### Density of GaN (zinc blende) as a function of biaxial strain in the (001) plane

The aim was to find the biaxial strain in the (001) plane for which the density of GaN (zinc blende) equals 6.203 g/cm³ within 0.020 g/cm³. All runs used Stillinger-Weber in LAMMPS. Calculations are available only at the following settings: -2.4, -1.2, 0, +1.2 and +2.4 %.

We began at +1.2 %, which yields 5.979 g/cm³.
Because stretching a crystal usually lowers its density, a value that is too low indicates on which side the target lies. The next run was therefore made at 0 % and yielded 6.054 g/cm³.
From a linear estimate based on the last two runs, the target should be reached near -2.4 %. The run at -2.4 %, the nearest available setting, gives 6.214 g/cm³.
The result is within the tolerance, so no further runs were required.